### The thickness of a film with (010) faces at which TiSi2 (Immm) reaches the target mean nearest-neighbour distance

The aim is to find the thickness of a film with (010) faces at which TiSi2 (Immm) has a mean nearest-neighbour distance of 2.5929 Å, to within 0.0020 Å. Each run uses MACE-MPA-0 in MACE. Runs can be performed at 5.1, 8.5, 11.9 and 15.4 Å and at no other settings.

Run one is made at 8.5 Å and gives 2.5810 Å.

The result lies below the target. To learn which way to move, a second run is made at 5.1 Å. It gives 2.5245 Å.

The change was in the wrong direction. A run at 15.4 Å, on the other side, gives 2.5920 Å.

This meets the tolerance. The search is complete.